### Searching films with (111) faces for a given surface energy

We want to find, among 13 films with (111) faces, one with a surface energy of 0.964 J/m² (within 0.070 J/m²). Each candidate is calculated in turn using PBE in GPAW. Earlier calculations give the mean nearest-neighbour distance for every candidate, listed below.

| candidate | crystal structure | film | mean nearest-neighbour distance (Å) |
|---|---|---|---|
| PtSn2(111) | fluorite | 3.8 Å | 2.811 |
| Ti3Ag(111) | Cu3Au type | 4.7 Å | 2.761 |
| LuGa3(111) | Cu3Au type | 9.8 Å | 2.915 |
| NiCu2(111) | fluorite | 15.9 Å | 2.358 |
| Ti(111) | fcc | 9.5 Å | 2.769 |
| Fe3Si(111) | Cu3Au type | 4.1 Å | 2.479 |
| Ir2P(111) | antifluorite | 16.1 Å | 2.403 |
| Rb2SnBr6(111) | Fm-3m | 6.4 Å | 2.864 |
| Fe3Pd(111) | Cu3Au type | 6.5 Å | 2.603 |
| Rb2TiCl6(111) | Fm-3m | 11.8 Å | 2.617 |
| AlCu3(111) | Cu3Au type | 4.3 Å | 2.609 |
| CoSi2(111) | fluorite | 9.3 Å | 2.312 |
| CdAu3(111) | Cu3Au type | 4.9 Å | 2.958 |

Earlier results for films with (111) faces suggest that a larger mean nearest-neighbour distance usually goes with a lower surface energy, and we use that to guide the choice. For the first calculation I took Ti3Ag(111). The result is 1.636 J/m². Since the result is too high, I moved to a crystal with a larger mean nearest-neighbour distance, namely LuGa3(111) (2.915 Å), which gives 0.925 J/m². This crystal matches the target within tolerance, which ends the search.